**The density of PtAs2 (Pa-3) as a function of the share of Pt replaced by Pd**

To find the share of Pt replaced by Pd for which the density of PtAs2 (Pa-3) equals 10.243 g/cm³ within 0.100 g/cm³, we run a series of PBEsol calculations in Quantum ESPRESSO. The choice is restricted to the settings 0, 25, 50, 75 and 100 %, since runs are possible at these values only.

The first run, at 0 %, gives 10.675 g/cm³. With the first run already at an end of the range and its value too high, there was just one direction left to go. Moving that way to 50 % gave 9.286 g/cm³.

A straight line through the last two runs reaches the target at about 16 %. The nearest available setting is 25 %, which gives 9.978 g/cm³. Settings 0 % and 25 % are neighbours, and the target of 10.243 g/cm³ lies between their results. Both are outside the tolerance, so the search ends here without success. Of the two, 25 % is closer, at 9.978 g/cm³. Joining the two results with a straight line suggests the target would be reached at about 15 %.